Calculations in GPAW 26.7.0 with GLLB-SC are used here. They should find the strain along [001] under uniaxial stress at which Al2AsP (P-4m2) reaches a minimum direct gap of 2.30 eV, within 0.01 eV. All structures come from an earlier relaxation with LDA. For this search, the available settings are -3, -1.5, 0, +1.5 and +3 %. Values in between cannot be calculated.

First try: +3 %. This gives 2.44 eV. At the end of the range, the first run gave a value that is too high. That leaves settings on one side only. Next is +1.5 %, which gives 2.42 eV. Closer, but not there. A run further on, at −1.5 %, gives 2.30 eV. That is close enough to 2.30 eV. The search stops after three runs.